At which biaxial strain in the (001) plane does the minimum direct gap of PbTiO3 (P4mm) come to 1.998 eV? The tolerance is 0.020 eV. Runs are done with PBE in FLEUR MaX-R8.1. Before these calculations, the geometries were relaxed with PBEsol. The available settings are 0, +0.8, +1.6 and +2.4 %. No others can be run.

At 0 %, the first calculation gives 2.381 eV. An extreme setting was used for the first run. The value it gave was too high. The search can only move one way from there. +0.8 % came next. It gave 2.166 eV. The last two points on a straight line give about +1.43 % for the target. The run goes to +1.6 %, the nearest option, and gives 2.002 eV. This is within the tolerance. The search ends here.